Matching a prescribed refractive index within a set of crystals that contain oxygen

The question is which of 9 crystals that contain oxygen has a refractive index of 2.19, within 0.01. I calculate the refractive index for one candidate at a time with PBEsol in the unnamed code. Before starting, I collect the known band gap of each candidate from earlier calculations in a table.

| candidate | structure | band gap (eV) |
|---|---|---|
| MgHfO3 | R-3 | 5.01 |
| Lu3Si5N9O | Pbcm | 2.67 |
| LaAlO3 | R-3c | 3.94 |
| SiO2 | rutile | 5.35 |
| HfSnO4 | Pnc2 | 2.98 |
| LiLaO2 | P6_3/mmc | 3.09 |
| Zn4SiSnO8 | F-43m | 1.34 |
| TaNbH2O6 | R-3 | 2.11 |
| CdSiO3 | R-3 | 2.45 |

For crystals that contain oxygen, earlier results show the band gap and the refractive index mostly moving in opposite directions: a larger band gap, a lower refractive index. I choose the candidates with this in mind.

I begin with TaNbH2O6 and obtain a refractive index of 2.70. With the result above the target, I go to a larger band gap and calculate MgHfO3 (5.01 eV). It gives 2.00. Linear estimate from the last two results: the target at a band gap near 4.22 eV. The closest remaining candidate is LaAlO3, with 3.94 eV, and it yields 2.19. This is the crystal sought. The search is complete.